The mean nearest-neighbour distance of Si3Ge2Sn3C4 (P3m1) as a function of pressure: locating a target value

We look for the pressure that brings the mean nearest-neighbour distance of Si3Ge2Sn3C4 (P3m1) to 2.077 Å, allowing a tolerance of 0.004 Å. The calculations use PET-MAD-S 1.6 in UPET. Calculations are available only at 0, 5, 10 and 20 GPa, so the answer has to be one of these settings.

The search opens with a run at 0 GPa, which gives 2.130 Å.

10 GPa is the next choice: the value is too high, and pressure usually brings the atoms closer together. It yields 2.079 Å. This lies within the tolerance, so 2.077 Å counts as reached after two runs in total.